At which biaxial strain in the (001) plane does the mean nearest-neighbour distance of SiGe8Sn (Cm) reach 2.4761 Å, within 0.0010 Å? We answer this with calculations using SevenNet-0 in SevenNet. Only a fixed set of settings is available. These are -1.5, 0, +1.5 and +3 %.

We start at 0 %. The result is 2.4877 Å. The last result was too high. The next step follows from the fact that stretching a crystal usually moves its atoms apart. We therefore try −1.5 %. The run gives 2.4762 Å. The value lies within the tolerance. We stop after two runs.